We look for a formation energy of −0.757 eV/atom, within 0.070 eV/atom, among 11 crystals that contain tungsten. One crystal is calculated at a time. The method is PBEsol, and the program is Quantum ESPRESSO.

The table below lists the mean nearest-neighbour distance of each candidate. These values come from earlier calculations.

| candidate | mean nearest-neighbour distance (Å) |
|---|---|
| W3Mo5N8 (P-6m2) | 2.1468 |
| W2SiGeO8 (P3m1) | 1.7319 |
| VAl2Fe4W (P4/mmm) | 2.4687 |
| WMo (Cmmm) | 2.7174 |
| Re2WMo5 (P-4m2) | 2.5546 |
| RuW3 (Pm-3n) | 2.5525 |
| V2W2BC3 (Cm) | 1.9921 |
| TiAl2WSn2 (Cc) | 2.6991 |
| HfWO5 (I4mm) | 1.8674 |
| TaCo6W (P4/mmm) | 2.4995 |
| ZrWMo4N6 (P3m1) | 2.1608 |

For crystals that contain tungsten, earlier data link mean nearest-neighbour distance and formation energy. A larger mean nearest-neighbour distance mostly comes with a higher formation energy. The search follows this link.

First, WMo is calculated. It gives −0.004 eV/atom.

The result is above the target. The next candidate should have a smaller mean nearest-neighbour distance. That is VAl2Fe4W, at 2.4687 Å, which gives −0.339 eV/atom.

From a straight line through the last two results, the mean nearest-neighbour distance should be about 2.1584 Å. ZrWMo4N6, with 2.1608 Å, is the nearest one left. It gives −0.732 eV/atom.

This crystal meets the target. No further candidates were checked.